At which biaxial strain in the (001) plane does the volume per atom of Ta2Cd2O7 (Fd-3m) come to 12.799 Å³, within 0.040 Å³? Calculations with CHGNet 0.3.0, run in the chgnet package, are used to find out. Runs can be carried out at -3, -1.5, 0, +1.5 and +3 %, and nowhere in between.

The initial calculation, at 0 %, returns 13.235 Å³. At this stage the result is too high. It is known that stretching a crystal usually gives it more volume, so the search moved to -1.5 %, which gave 13.013 Å³.

The last two runs, joined by a straight line, reach the target at approximately -2.9 %. The next run is therefore at -3 %, which gives 12.794 Å³. With 12.794 Å³ at -3 %, the target of 12.799 Å³ is reached. In total, three runs were made.